## Crystals of three elements: selection by elastic constant C12

Target: an elastic constant C12 of 116.0 GPa, within 4.0 GPa. Candidates: 12 crystals of three elements. Each is calculated in turn with PBE, using GPAW.

Known mean nearest-neighbour distances of the candidates, from earlier calculations:

| candidate | mean nearest-neighbour distance (Å) |
|---|---|
| NaTaO3 (P4/mbm) | 2.11 |
| NbSiC2 (P-4m2) | 1.98 |
| AlInO3 (cubic perovskite) | 2.02 |
| Zn3CdTe4 (P3m1) | 2.69 |
| Na4I3Cl (Pm-3m) | 3.18 |
| NaCuAs (P6_3/mmc) | 2.64 |
| TaSiC2 (P3m1) | 1.97 |
| Al2CdSe4 (spinel) | 2.60 |
| TiTaRu2 (Heusler) | 2.71 |
| Sr2LaIn (Heusler) | 3.68 |
| GaInS3 (R32) | 2.51 |
| GaAlAs2 (P-4m2) | 2.49 |

Guide: among crystals of three elements, earlier results link a larger mean nearest-neighbour distance with a lower elastic constant C12 in most cases.

1. NaCuAs is calculated first and gives 58.8 GPa.
2. The value falls short of the target, so the choice moves to a smaller mean nearest-neighbour distance. NaTaO3 (2.11 Å) gives 70.2 GPa.
3. Since the value is too low, the next candidate has a smaller mean nearest-neighbour distance: TaSiC2, with 1.97 Å. Result: 115.2 GPa.

This crystal meets the target 116.0 GPa, and the search ends.